We searched 13 films that contain sulfur for one with an electron affinity of 3.379 eV, within 0.100 eV, calculating the electron affinity of each candidate in turn with WC in SIESTA. Before the search began, we collected the band gap of each candidate from earlier calculations, as shown in the table.

```
candidate         crystal structure                    film  band gap (eV)
CdZnS2(11-20)                   R3m                   8.0 Å          2.204
SnS(110)                       Pnma                   7.5 Å          1.054
RbKS(111)                         –   9 Å, K at the surface          2.177
PbS(001)                  rock salt                   9.0 Å          0.932
SnPbTeS(11-20)                  R3m                   4.3 Å          1.270
SnS2(110)                     I-42d                   7.8 Å          1.473
KAuS(100)                      Cmcm                   6.3 Å          2.123
RbNaS(111)                        –  9 Å, Na at the surface          1.693
ZnS(10-10)                 wurtzite                   6.6 Å          2.635
HgS(10-10)                 wurtzite                   7.2 Å          1.000
Cd3Se2S(10-10)                    –  11 Å, S at the surface          1.385
Zn2TeS(11-20)                   R3m                   4.0 Å          2.927
Ge4SnTe4S(11-20)                R3m                   6.3 Å          0.536
```

Among films that contain sulfur, earlier results indicated that the electron affinity was mostly smaller where the band gap was larger. The search was guided by this. The calculation for the first candidate, PbS(001), gave 3.534 eV. The result was above the target, and we moved to a larger band gap with SnS(110) (1.054 eV), which gave 4.061 eV. With SnS(110), the result moved away from the target although the rule of thumb suggested otherwise, so the band gap was not the only factor at work. The search continued. With the result too high, we chose SnS2(110), whose band gap of 1.473 eV was larger. Its calculation gave 4.893 eV. Against expectation from the rule of thumb, the value for SnS2(110) moved away from the target, so other factors besides band gap played a part. The search was continued. Since the value was too high, the next candidate had a larger band gap. This was CdZnS2(11-20), with a band gap of 2.204 eV, and it gave 3.813 eV. A straight line through the last two results put the target at a band gap of about 2.498 eV. Of the candidates left, ZnS(10-10) came nearest, at 2.635 eV, and it gave 3.361 eV. With this result close enough to 3.379 eV, the search among the crystals was complete.